### Finding a crystal with a chosen mean nearest-neighbour distance among crystals that contain ruthenium

Which of 12 crystals that contain ruthenium has a mean nearest-neighbour distance of 2.09 Å, within 0.02 Å? I calculate the mean nearest-neighbour distance candidate by candidate with MACE-MPA-0 in MACE.

Known beforehand is the mean atomic mass of each candidate, as listed here:

\begin{tabular}{lr}
\hline
candidate & mean atomic mass (u) \\
\hline
Sr2NbRuO6 (P4/mmm) & 46.5 \\
Sr2CaRuO6 (I4/m) & 41.2 \\
Ru2CO (P-6m2) & 57.5 \\
Al3NiCuRu (P3m1) & 50.7 \\
LaCeRu4 (F-43m) & 113.9 \\
EuAl3Ru2 (P6/mmm) & 72.5 \\
IrRu (P-3m1) & 146.6 \\
TiTaRu4 (F-43m) & 105.5 \\
Co2PtRuSi8 (P2/m) & 53.2 \\
Pd2PtRuGe4 (Pm) & 99.9 \\
Ta2Co3RhRu2 (C2/m) & 105.5 \\
HfIrRu2O8 (Pmmm) & 58.4 \\
\hline
\end{tabular}

Among crystals that contain ruthenium, a higher mean atomic mass has mostly gone with a larger mean nearest-neighbour distance in earlier results. I let this guide my choice.

1. For the first candidate, Ta2Co3RhRu2, the result is 2.67 Å.
2. With the result above the target, I go to a lower mean atomic mass and calculate Sr2CaRuO6 (41.2 u). It gives 2.11 Å.

The result is close enough to 2.09 Å, so this crystal is my answer.